# A search of films with (010) faces that contain oxygen for a given electron affinity

Calculations with PBE in GPAW are used to search 12 films with (010) faces that contain oxygen for one with an electron affinity of 6.28 eV, within 0.20 eV. Only one candidate is calculated at a time. Prior to these calculations, each crystal structure was relaxed with PBEsol. Earlier calculations provide the band gap for every candidate, as given in the following table.

```
candidate       crystal structure                    film  band gap (eV)
CsCNO(010)                   Pnma                   9.6 Å          4.358
TaAlO4(010)                  Pbcn                  16.9 Å          3.118
TiGeO4(010)                  Cmmm                   9.6 Å          0.792
SiO2(010)                      Cc                  13.1 Å          1.725
Mg2SnO4(010)                 Pbam                   9.8 Å          2.982
SnSiO4(010)                  Cmmm                   9.7 Å          1.265
SiGeSn2O8(010)               Cmm2                   9.6 Å          0.797
CdBiBrO2(010)              P2_1/m                   6.3 Å          2.925
TeO2(010)              P2_12_12_1                   9.9 Å          2.819
SiGeN2O(010)                   Cc                  11.3 Å          2.511
HfO2(010)                       –  8 Å, Hf at the surface          1.826
YNbO4(010)                   P2/c                  10.8 Å          3.187
```

Earlier results for films with (010) faces that contain oxygen show a tendency for a larger band gap to go with a smaller electron affinity, and this tendency guides the search. A first calculation is made for Mg2SnO4(010), giving 3.78 eV. A value below the target calls for a crystal with a smaller band gap. The choice falls on SnSiO4(010) (1.265 eV), which yields 5.55 eV. Since the result falls short of the target, the next candidate should have a smaller band gap. SiGeSn2O8(010) is chosen (0.797 eV), and 6.31 eV is obtained. Since the target of 6.28 eV is met within the tolerance, this crystal is taken as the answer.